### Search among crystals that contain oxygen for a set maximum zone-centre phonon frequency without LO shift

Using VASP 6.6.1 with PBEsol, we calculate the maximum zone-centre phonon frequency without LO shift of 10 crystals that contain oxygen one by one until one comes to 927.5 cm⁻¹, within 10.0 cm⁻¹.

The table lists the mean nearest-neighbour distance for each candidate, taken from earlier calculations.

```
candidate	mean nearest-neighbour distance (Å)
KScO2 (R-3m)	2.28
KTcO4 (I4_1/a)	1.89
SrTi2PbO6 (Fm-3m)	2.12
SiO2 (P6_322)	1.61
RbKSn2O3 (R-3m)	2.33
LuAlO3 (P3m1)	1.93
NbAlPb2O6 (Fm-3m)	2.10
Mg2ZrTiO6 (P4/mmm)	2.10
MgZn2O3 (R3)	1.97
Ca2TaAlO6 (Fm-3m)	2.05
```

For crystals that contain oxygen, earlier results link a larger mean nearest-neighbour distance to a lower maximum zone-centre phonon frequency without LO shift in most cases. Candidates are picked with this in mind. First, KScO2: the result is 520.3 cm⁻¹. This is too low, so the next candidate has a smaller mean nearest-neighbour distance: LuAlO3, with 1.93 Å. It gives 747.1 cm⁻¹. The straight line through the last two results reaches the target at a mean nearest-neighbour distance of about 1.65 Å. Next is SiO2, whose mean nearest-neighbour distance of 1.61 Å is nearest, and the result is 1246.8 cm⁻¹. A straight line through the last two results puts the target at a mean nearest-neighbour distance of about 1.81 Å. Of the remaining candidates, KTcO4 comes nearest (1.89 Å), and it gives 921.6 cm⁻¹. The result is close enough to 927.5 cm⁻¹, and this crystal completes the search.